Which biaxial strain in the (001) plane gives LaTa2AlSe8 (C2) the wanted band gap

Using GPAW with PBE0@PBE, we vary the biaxial strain in the (001) plane for LaTa2AlSe8 (C2) until its band gap comes to 1.60 eV, within 0.01 eV. Structures used here come from earlier relaxations with PBE. The setting can take the values 0, +1.5, +3 and +4.5 %, and runs at intermediate settings are not possible.

At 0 %, the first result is 1.48 eV. Run one was made at the edge of the available settings. Its value was too low, which leaves settings on one side only. Setting +3 % comes next and gives 1.70 eV. From the last two runs, a linear estimate gives +1.6 %. At +1.5 %, the closest available setting, the result is 1.60 eV. With this, the target is met and the search is complete.

All runs so far are collected below in the order they were carried out.

```
strain (%),band gap (eV)
0,1.48
3,1.70
1.5,1.60
```